Aim: a crystal among 11 crystals that contain lanthanum with a volume per atom of 10.496 Å³, within 0.500 Å³. Method: PBEsol in VASP, one candidate at a time. Known beforehand is the mean atomic mass of each candidate, as listed here:

| candidate | mean atomic mass (u) |
|---|---|
| La2CoO4 (I4/mmm) | 57.25 |
| LaSc4InN6 (C2/m) | 43.13 |
| LaYH6O6 (P-6) | 23.56 |
| LiLa2TaO6 (P2_1/c) | 56.17 |
| La4Cu2AgAuSe8 (P2) | 101.21 |
| La2MgTiO6 (R-3) | 44.60 |
| LaGdPt4 (F-43m) | 179.41 |
| La5AlO9 (R3) | 57.70 |
| NaLaZr2O6 (Pmma) | 44.03 |
| LaAl2InO6 (R32) | 40.37 |
| LaPdSn (P-62m) | 121.35 |

Among crystals that contain lanthanum, a higher mean atomic mass has mostly gone with a larger volume per atom in earlier results. I let this guide my choice. I begin with LaSc4InN6 and obtain a volume per atom of 12.639 Å³. The last value is too high. I continue with LaYH6O6, whose mean atomic mass of 23.56 u is lower, and get 9.101 Å³. The linear estimate points to a mean atomic mass of about 31.28 u. I take LaAl2InO6, whose mean atomic mass of 40.37 u is nearest among the remaining ones, and get 10.447 Å³. This crystal is the one I was looking for, so the search ends here.